The search covers 11 crystals of space group P3m1. Its aim is a mean nearest-neighbour distance of 2.5393 Å, within 0.0300 Å. Each step is one calculation with SevenNet-l3i5 in SevenNet. The table gives the known mean atomic mass for every candidate.

\begin{tabular}{lr}
\hline
candidate & mean atomic mass (u) \\
\hline
Mg4TiSiO8 & 21.51 \\
InAlN2 & 42.45 \\
V4CN3 & 32.23 \\
FeNiCu & 59.36 \\
Be2Hg2SeS3 & 74.29 \\
Ga2InAs3 & 79.84 \\
GaInP2 & 61.62 \\
Cu2AgSn2 & 94.48 \\
In3Ni2Cu3Pd4 & 89.85 \\
InCuSn & 99.03 \\
TaVWC3 & 75.29 \\
\hline
\end{tabular}

Among crystals of space group P3m1, a higher mean atomic mass mostly goes with a larger mean nearest-neighbour distance. This rule comes from earlier results. It is used to pick the next candidate.

First, GaInP2 is calculated. It gives 2.4411 Å. A result that is too low calls for a higher mean atomic mass. The candidate Be2Hg2SeS3 has 74.29 u. It yields 2.3010 Å. The result for Be2Hg2SeS3 moved away from the target. This runs against the rule of thumb. So the mean atomic mass is not all that counts. The search goes on. A result that is too low calls for a higher mean atomic mass. The candidate Cu2AgSn2 has 94.48 u. It yields 2.6899 Å. The last two results, joined by a straight line, suggest a mean atomic mass of about 86.66 u. Among those left, In3Ni2Cu3Pd4 (89.85 u) is closest, and it gives 2.6062 Å. This is above the target. The next candidate should have a lower mean atomic mass. The choice is Ga2InAs3 (79.84 u), which gives 2.5206 Å. This result meets the target of 2.5393 Å. The search ends with this crystal.